Reaching a chosen volume per atom in HfTi3O8 (Cm) by adjusting biaxial strain in the (001) plane

Calculations with PBEsol in VASP are used to determine the biaxial strain in the (001) plane at which the volume per atom of HfTi3O8 (Cm) comes to 12.137 Å³, within a tolerance of 0.020 Å³. The calculations, however, can only be carried out at -3.6, -2.4, -1.2 and 0 %, and at no other settings.

We begin at 0 %, where the calculation yields 12.472 Å³.

The result up to this point is too high. It is known that stretching a crystal usually gives it more volume, so the setting has to be shifted accordingly, and with −2.4 % the calculation gives 12.126 Å³.

The result is close enough to the target value of 12.137 Å³ to fall within the tolerance, and the search is complete after two runs.